This memo sets out a search for the strain along [0001] under uniaxial stress giving AuSn (NiAs type) a density of 11.41 g/cm³ within 0.01 g/cm³, using r2SCAN calculations in GPAW 26.7.0. The settings that can be calculated are -1.5, -0.75, 0, +0.75 and +1.5 %. Values in between cannot be run.

At 0 % the result is 11.38 g/cm³. The result stands too low, and stretching a crystal usually lowers its density. On that basis -1.5 % is chosen next and gives 11.45 g/cm³. A straight line through the last two runs suggests -0.64 %. The nearest setting that can be used is -0.75 %, giving 11.41 g/cm³. The value falls within tolerance, which concludes the search after three runs.